A target band gap among crystals of four elements

Which of 10 crystals of four elements has a band gap of 0.835 eV, within 0.100 eV? The band gap is calculated with r2SCAN+D4 in the unnamed code for one candidate at a time. Earlier calculations provide the formation energy for all candidates. These values are collected below.

| candidate | formation energy (eV/atom) |
|---|---|
| Zn2GaNO2 (Cmc2_1) | -1.3384 |
| Al3GaAs2P2 (P-1) | -0.3426 |
| Zn2GaAgS4 (I-42m) | -0.8565 |
| InAg2BS4 (I-4) | -0.5109 |
| Li2Ga2Se3S (P3m1) | -0.6435 |
| In6Te2SeS3 (Cm) | -0.6118 |
| Rb2IBrO6 (R3m) | -0.9251 |
| Na2TlAgO2 (I4mm) | -0.9294 |
| Cd8TeSe3S4 (Pm) | -0.7572 |
| RbLiBrF (R3m) | -2.3042 |

For crystals of four elements, earlier results indicate that the formation energy and the band gap mostly move in opposite directions: a higher formation energy tends to accompany a smaller value of band gap. The choice of candidates follows this.

The calculation for Li2Ga2Se3S, taken first, yields 0.000 eV. Because the result is too low, Na2TlAgO2 is calculated next. Its formation energy of -0.9294 eV/atom is lower, and it yields 0.814 eV. With this result the search for a crystal matching 0.835 eV is complete.